# Locating a required band gap among crystals of space group Cmc2_1

Find, among 9 crystals of space group Cmc2_1, one with a band gap of 2.9 eV within 0.1 eV. Each candidate is calculated in turn with PW91 in GPAW 26.7.0. The structures had been relaxed beforehand with a different method, PBEsol. The table below lists the mean atomic mass of each candidate, known in advance.

```
candidate  mean atomic mass (u)
Ge2N2O                    37.85
Ga2InN3                   49.38
AlGaInN3                  42.26
Si3GeC2                   30.15
Si2N2O                    20.04
GePb3C2                  119.71
Cs2S3                     72.40
Mg3Ti2O7                  23.39
GeSn3C2                   75.46
```

Earlier results for crystals of space group Cmc2_1 show mean atomic mass and band gap mostly moving in opposite directions: a higher mean atomic mass, a smaller band gap. The next candidate is chosen accordingly. The search begins with AlGaInN3, giving 1.5 eV. Since the value is too low, Si2N2O follows, its mean atomic mass being lower at 20.04 u. It yields 5.1 eV. The last two results, on a straight line, meet the target at a mean atomic mass of about 33.62 u. Nearest among those left: Si3GeC2, 30.15 u, giving 0.0 eV. A linear estimate places the target at about 24.40 u in mean atomic mass. Of the remaining crystals, Mg3Ti2O7 (23.39 u) is nearest. Result: 2.9 eV. This is the crystal sought, found after four runs.